Search over pressure for In5Cu6Ag (P3m1): the density should come to 9.06 g/cm³ within 0.04 g/cm³. Calculations: r2SCAN, VASP. Calculations can be done at 0, 2, 4 and 8 GPa only.

Run 1 at 4 GPa yields 8.72 g/cm³.

The value so far is too low. Since pressure raises the density, the next setting is 8 GPa, which gives 9.06 g/cm³.

This is within the tolerance, so the search ends.